### Volume per atom of Hg8Se3S5 (P3m1) as a function of strain along [0001] under uniaxial stress

At what strain along [0001] under uniaxial stress does the volume per atom of Hg8Se3S5 (P3m1) come to 26.110 Å³, within 0.010 Å³? Calculations with Stillinger-Weber in LAMMPS answer this. The computed data cover only the settings -0.8, 0, +0.8 and +1.6 %.

At 0 % the result is 26.194 Å³. With the current value too high, the search moves to −0.8 %, because stretching a crystal usually gives it more volume. This setting gives 26.115 Å³. The target of 26.110 Å³ is thus met within the tolerance.